Adjusting share of Ag replaced by Pt in Ag2Au (C2/c) until the lattice parameter c matches the target

I am searching for the share of Ag replaced by Pt that brings the lattice parameter c of Ag2Au (C2/c) to 4.9775 Å, within 0.0040 Å. Each run is a PBEsol calculation in CP2K 2026.2. My runs have to be done at one of 0, 25, 50, 75 and 100 %.

At 75 % the result is 4.8457 Å. That falls short of the target. I needed a second point to see the direction and took 25 %: 4.9670 Å. Still short of the target after a step the right way. I tried 0 %, further on: 4.9781 Å. Good enough: the result is within tolerance, and I made three runs in total. For exactly 4.9775 Å, interpolation between runs gives a setting of about 1.4 %.